We want the pressure at which the lattice parameter a of Cu2Se (Pn-3m) reaches 5.165 Å, within 0.006 Å. PBE calculations in GPAW 26.7.0 answer this. Only a fixed set of settings is available: 0, 1.5, 3 and 4.5 GPa.

The search starts at 0 GPa, with a result of 5.254 Å.

Physics points the way here: pressure usually shortens the lattice parameters. With the value too high, we pick 1.5 GPa. The result is 5.207 Å.

Fit a straight line to the last two points. It predicts the target at about 2.8 GPa. At 3 GPa, the nearest setting, we obtain 5.165 Å.

This meets the target of 5.165 Å. The search ends.